This search concerned the biaxial strain in the (001) plane needed for NbCu3S4 (P-43m) to reach a density of 4.117 g/cm³, within 0.010 g/cm³. The density was calculated with PBEsol, using VASP. Runs could be performed only at -1.2, 0, +1.2 and +2.4 %.

The first run, at 0 %, gave 4.283 g/cm³. Because stretching a crystal usually lowers its density, and the value obtained so far was too high, the appropriate next setting was +1.2 %. It gave 4.197 g/cm³. A straight line through the last two runs reached the target at about +2.3 %. The nearest available setting was +2.4 %, which gave 4.111 g/cm³. This was within the tolerance, and the search ended there.